The task is to find, among 10 crystals that contain carbon, a crystal whose mean nearest-neighbour distance is 1.927 Å within 0.010 Å. Each candidate is calculated in turn with PET-OMat-S, using UPET 0.3.1.

For all candidates, the mean atomic mass is known in advance:

| candidate | mean atomic mass (u) |
|---|---|
| Si3Ge3SnC (Amm2) | 54.1 |
| ZrWBC (R3m) | 74.5 |
| TiTaVC3 (P3m1) | 52.6 |
| HfSi5SnC5 (P3m1) | 41.5 |
| RuBC (P-6m2) | 41.3 |
| CrW2MoC4 (Cm) | 70.5 |
| WSiC2 (Cm) | 59.0 |
| HfTa2W3C6 (Pm) | 97.0 |
| RuBC (P6_3mc) | 41.3 |
| YNi2P2C (I4/mmm) | 46.7 |

Earlier results hold a useful trend for crystals that contain carbon. Their mean nearest-neighbour distances mostly rise with their mean atomic masses, so a higher mean atomic mass points to a larger mean nearest-neighbour distance, and this guides the choice.

The first candidate is Si3Ge3SnC, with a mean nearest-neighbour distance of 2.243 Å.

The value exceeds the target. A crystal with a lower mean atomic mass is next, RuBC (P-6m2) with 41.3 u, and it gives 1.918 Å.

The match is within the tolerance, so the search over crystals is complete.